Task: find which of 9 crystals that contain zinc has an effective hole mass of 0.129 mₑ, within 0.030 mₑ. Effective hole mass is calculated one candidate at a time with LAK in VASP 6.6.1. Earlier calculations provide the following minimum direct gaps for the candidates.

| candidate | minimum direct gap (eV) |
|---|---|
| BaZnNF (P4/nmm) | 2.097 |
| CsZnP (P-6m2) | 1.169 |
| MgZnSe2 (P3m1) | 2.543 |
| ZnSn2O3 (C2/m) | 2.025 |
| MgZn3Te4 (Pmm2) | 1.987 |
| BaZnAsF (P4/nmm) | 0.797 |
| ScZnInO4 (R3m) | 2.396 |
| CsZnSb (P-6m2) | 0.764 |
| Zn2TeSe (R3m) | 1.166 |

The choice is guided by earlier results for crystals that contain zinc: where the minimum direct gap is larger, the effective hole mass is mostly larger as well. CsZnP is calculated first and gives 0.285 mₑ. The value is too high. Zn2TeSe, whose minimum direct gap is smaller at 1.166 eV, gives 0.265 mₑ. BaZnAsF follows, chosen for its smaller minimum direct gap of 0.797 eV. Result: 0.467 mₑ. BaZnAsF shifted the value the wrong way. Minimum direct gap does not account for everything here. CsZnSb follows, chosen for its smaller minimum direct gap of 0.764 eV. Result: 0.130 mₑ. With this result inside the tolerance, this crystal is the answer. The search ends.